Target: an ionisation energy of 6.69 eV, within 0.07 eV, among 8 films with (11-20) faces that contain chlorine. Each candidate is calculated with HSE06 in VASP 6.6.1, one after the other. A prior relaxation with PBEsol provided the crystal structures for these calculations. Earlier calculations provide the band gap for the candidates as follows.

| candidate | crystal structure | film | band gap (eV) |
|---|---|---|---|
| Tl2BrCl(11-20) | R-3m | 4.5 Å | 4.517 |
| LiCuBrCl(11-20) | P3m1 | 5.8 Å | 4.194 |
| Mg2AsCl(11-20) | R3m | 10.9 Å | 1.444 |
| CuCl(11-20) | wurtzite | 5.6 Å | 3.702 |
| Cd2PCl(11-20) | P3m1 | 8.6 Å | 1.702 |
| LiAgCl2(11-20) | R3m | 8.0 Å | 4.356 |
| Cd2AsCl(11-20) | P3m1 | 4.4 Å | 2.550 |
| Li2BrCl(11-20) | P3m1 | 16.0 Å | 6.483 |

Earlier results for films with (11-20) faces that contain chlorine show that those with a larger band gap mostly have a higher ionisation energy. The search uses this to choose the next candidate. The search starts with Mg2AsCl(11-20), which gives 4.92 eV. The result lies below the target. Next is LiAgCl2(11-20), whose band gap of 4.356 eV is larger, and the calculation gives 7.57 eV. Linear estimate from the last two results: a band gap of about 3.389 eV. Nearest candidate left: CuCl(11-20), with 3.702 eV, giving 6.66 eV. The target is met by CuCl(11-20), at 6.66 eV, after three runs.